**Search over biaxial strain in the (0001) plane for a chosen minimum direct gap in AlBN2 (R3m)**

The minimum direct gap of AlBN2 (R3m) is to be brought to 3.867 eV (tolerance 0.007 eV) by varying the biaxial strain in the (0001) plane. Each run uses PBEsol in Quantum ESPRESSO. Only the following settings are open for runs: -1.6, -0.8, 0, +0.8 and +1.6 %.

Starting at 0 %, the result is 3.824 eV. The value is below the target, and the direction is not yet known. Second run at +0.8 % gives 3.853 eV.

Not yet far enough. Continuing in the same direction to +1.6 % gives 3.870 eV. That meets the target 3.867 eV within tolerance. Search stopped after three runs.